The in-plane stress of ZrO2 (Pca2_1) should come to 4.3 GPa (tolerance 0.4 GPa). The biaxial strain in the (001) plane is varied, and each setting is calculated with r2SCAN in the unnamed plane-wave code. The available settings are -1, -0.5, +0.5 and +1 %, and no others can be run.

Starting at +0.5 %, the calculation gives 2.1 GPa. So far the value is too low. Known from physics: more stretching needs more tensile stress. Next run uses +1 % and gives 4.1 GPa. Target reached, and the search ends after two runs.